Tuning the transverse strain of ZrHfTi2O8 (C222) by strain along [010] under uniaxial stress

This search looks for the strain along [010] under uniaxial stress that brings the transverse strain of ZrHfTi2O8 (C222) to 0.440 %. A deviation of up to 0.090 % is accepted. All runs use PET-MAD-S 1.6 in UPET 0.3.1. Calculations could be carried out at -3, -1.5, +1.5 and +3 % and at no other settings.

We begin at +1.5 %. The result is −0.456 %. The value obtained so far is too low. Since a crystal that is stretched in one direction usually shrinks across it, the search moves to −1.5 %. This run gives 0.469 %.

With 0.469 % at −1.5 %, the target is met. Two runs were needed in all. The exact target of 0.440 % would lie at roughly −1.41 %, by interpolation between the runs.